At which share of Sn replaced by Nb does the lattice parameter c of SnSeS (C2/m) reach 6.488 Å, within 0.004 Å? I answer this with CHGNet 0.3.0+D3(BJ) calculations in the chgnet package. Runs were possible only at 0, 8.33, 12.5 and 25 %, so the answer is limited to these settings.

The first run, at 25 %, gives 6.425 Å.

The first run uses the setting at one end of the range and gives a value that is too low. Only settings on one side remain, so 8.33 % comes next. It gives 6.486 Å.

With this, the search is done. The result is within the tolerance, and it took two runs.